The question addressed here is at which biaxial strain in the (0001) plane the volume per atom of Ge3N4 (P6_3/m) reaches 12.577 Å³, within 0.010 Å³, and it is answered by PBEsol calculations in the unnamed plane-wave code. Calculations are available only at -0.5, 0, +0.5 and +1 %, so the answer can be given only in terms of these settings.

At 0 %, the initial run produces 12.385 Å³. It is established that stretching a crystal usually gives it more volume. As the value found up to this point is too low, the search continued at +1 %, where the calculation gave 12.579 Å³.

Since this agrees with the target of 12.577 Å³ within the tolerance, no further runs are needed. If one interpolates between the runs, exactly 12.577 Å³ is expected at about +0.990 %.